### Locating a crystal with a specified volume per atom among crystals of space group P4_32_12

To find a crystal among 9 crystals of space group P4_32_12 with a volume per atom of 20.3 Å³, within 0.5 Å³, the candidates were calculated one by one with PBE, using the unnamed code. The following table lists the known mean atomic mass of each candidate.

| candidate | mean atomic mass (u) |
|---|---|
| CO2 | 14.67 |
| BAs | 42.87 |
| LiF | 12.97 |
| Ge | 72.63 |
| BeS | 20.54 |
| In | 114.82 |
| SiO2 | 20.03 |
| C | 12.01 |
| GaP | 50.35 |

Previous results for crystals of space group P4_32_12 indicated that the mean atomic mass and the volume per atom mostly rose together, with a higher mean atomic mass usually meaning a larger volume per atom. This informed the selection. The first candidate was BeS, whose volume per atom came out as 16.9 Å³. As the result lay below the target, BAs was taken next for its higher mean atomic mass of 42.87 u, and it gave 16.6 Å³. With BAs, the value moved further from the target, against expectation. This indicated that other factors besides the mean atomic mass played a part, and the search continued. To bring the value up, the search moved to a higher mean atomic mass: GaP, with 50.35 u, gave 20.5 Å³. This crystal therefore matched the target of 20.3 Å³, and the search was complete after three runs.